### Identifying a crystal among crystals of space group C2/m that contain oxygen with a required band gap

This brief records a search among 11 crystals of space group C2/m that contain oxygen for a band gap of 3.233 eV (tolerance 0.100 eV). Each candidate is calculated in turn with GPAW at the PBE+U level. The crystal structures had been relaxed beforehand with PBE.

The candidates and their mean atomic mass, which is already known, are given below.

```
candidate	mean atomic mass (u)
NaVO2	26.5
Cu2As2O7	35.4
Li3V2SbO6	28.4
Ti2TaNbO8	41.5
NaMnO2	27.5
NaNiO2	28.4
Co2TeO	65.4
BaSrCuO3	56.1
Zn2As2O7	35.7
MnFeS2O8	25.2
V2MnO6	28.1
```

Previous calculations on crystals of space group C2/m that contain oxygen show that a smaller band gap is mostly found together with a higher mean atomic mass. The next candidate is chosen with this in mind. Calculation begins with Cu2As2O7, which gives 1.489 eV. The value lies below the target. Moving to a lower mean atomic mass, the next choice is MnFeS2O8 (mean atomic mass: 25.2 u), with the result 3.515 eV. From the last two results, a straight line indicates a mean atomic mass of roughly 26.6 u. NaVO2, whose mean atomic mass of 26.5 u is nearest among those left, gives 2.473 eV. The search ends without a match. Based on the results so far and the rule guiding the search, the wanted crystal should have a mean atomic mass between 25.2 u and 26.5 u, yet none of the untried candidates falls in that range. The closest result was that of MnFeS2O8, at 3.515 eV.